The strain along [001] under uniaxial stress at which the transverse strain of AlP (zinc blende) reaches 0.3 %, within 0.1 %, was determined from PBEsol calculations performed with GPAW 26.7.0. The available settings are restricted to -2, -1, +1 and +2 %.

The search was started at +2 %, where -0.7 % was found. The value obtained so far was too low. Since a crystal that is stretched in one direction usually shrinks across it, the search moved to +1 %, which gave -0.3 %.

A straight line through the last two runs reaches the target at about -0.5 %. The nearest available setting, -1 %, gave 0.3 %. This result agrees with the target within the tolerance, so that no further runs were required.